Here the biaxial strain in the (100) plane is varied until the volume per atom of TiTaCo6 (P4/mmm) comes to 12.33 Å³, allowing 0.02 Å³ either way. Each run is a PBE calculation in GPAW. The set of settings is fixed at 0, +1.5, +3 and +4.5 %, and runs outside that set are not possible.

A first run at 0 % comes out at 11.95 Å³. So far the result is too low, and because stretching a crystal usually gives it more volume, the search moves to +1.5 %. That run gives 12.10 Å³. A straight line through the last two runs reaches the target at about +3.8 %. The nearest available setting is +4.5 %, which gives 12.34 Å³. That counts as a match for the target, and the search is finished after three runs.